### The density of states near the Fermi level of crystals that contain hafnium: a screening study

Calculations with MS-B86bl in VASP are made one candidate at a time to find which of 12 crystals that contain hafnium has a density of states near the Fermi level of 0.377 states/eV per atom, within 0.008 states/eV per atom.

Known values of mean atomic mass for all candidates are given below.

| candidate | mean atomic mass (u) |
|---|---|
| ZrHfAl4 (F-43m) | 63 |
| HfP (P6_3/mmc) | 105 |
| HfGe (Cmcm) | 126 |
| HfTaNbC3 (Imm2) | 81 |
| HfTaAl4 (F-43m) | 78 |
| HfTaWC3 (Imm2) | 97 |
| HfNiGe (P6_3mc) | 103 |
| HfTaVC3 (Imm2) | 74 |
| Hf2AlN (R-3m) | 99 |
| HfB (Cmcm) | 95 |
| HfTaMoC3 (Imm2) | 82 |
| HfTiAl4 (F-43m) | 56 |

The choice of candidates follows a trend seen in earlier results for crystals that contain hafnium, where a higher mean atomic mass mostly goes with a lower density of states near the Fermi level.

For HfTaWC3, the first candidate, the density of states near the Fermi level comes out as 0.325 states/eV per atom. The value lies below the target, so HfTaMoC3, whose mean atomic mass is lower at 82 u, is calculated next. It gives 0.375 states/eV per atom. The result agrees with the target of 0.377 states/eV per atom within the tolerance. The search ends with this crystal.